Finding the pressure that gives CsCuCl3 (P6_3/mmc) a chosen mean nearest-neighbour distance

The aim here is a mean nearest-neighbour distance of 2.6641 Å for CsCuCl3 (P6_3/mmc), to within 0.0020 Å, by adjusting the pressure. Each trial is a calculation with PBE in VASP 6.6.1. The calculations can only be carried out at a fixed set of settings, namely 0, 0.5, 1, 1.5 and 2 GPa.

We begin at 0.5 GPa, which gives 2.6870 Å. It is known that pressure usually brings the atoms closer together. Because the result obtained so far is too high, the next run uses 1 GPa, and it yields 2.6753 Å. The last two points, joined by a straight line, suggest about 1.48 GPa. So the next run is at 1.5 GPa, the nearest setting, with a result of 2.6650 Å. The value now falls within the accepted range around the target, so the search is complete after three runs.